At which biaxial strain in the (0001) plane does the volume per atom of WMoSiC (P3m1) equal 12.67 Å³, within 0.03 Å³? Calculations with PBEsol in Quantum ESPRESSO 7.5 settle it. Settings are fixed in advance. They are -2, -1, 0, +1 and +2 %, and runs are possible at these only.

A first calculation at 0 % gives 12.33 Å³.

So far the result is too low. Since stretching a crystal usually gives it more volume, the search moves to +2 %. That run gives 12.66 Å³. This is within the tolerance. The search ends.